SiGe3 (P6_3mc): the thickness of a hydrogen-capped film with (10-10) faces that gives the wanted electron affinity

For SiGe3 (P6_3mc), the thickness of a hydrogen-capped film with (10-10) faces giving an electron affinity of 3.46 eV (within 0.03 eV) is determined by a series of HSE06@PBE runs in GPAW 26.7.0. Structures relaxed previously with PBE were used for these calculations. Calculations are available for 3.5, 7, 10.4 and 13.9 Å only.

At 10.4 Å, the first run yields 3.38 eV. The value falls short of the target, but the direction of change cannot be told from a single run. A further run at 7 Å gives 3.28 eV. The change moved the value away from the target. A run on the other side, at 13.9 Å, gives 3.47 eV. This is within the tolerance, and the search is ended.